## Search for the share of I replaced by Br at which Mg2PbI6 (R3m) reaches a set lattice parameter a

At which share of I replaced by Br does the lattice parameter a of Mg2PbI6 (R3m) come to 6.8382 Å, within 0.0200 Å? I settle this with PBE+D3(BJ) calculations in VASP 6.6.1. I can run the calculations only at the following settings: 0, 8.3, 50, 83.3 and 100 %.

My first calculation is at 50 %, with a result of 7.0356 Å. Too high so far. Since a single point does not tell me the direction, I run at 100 % as well and obtain 6.8498 Å. This is close enough to 6.8382 Å, so no further run is needed.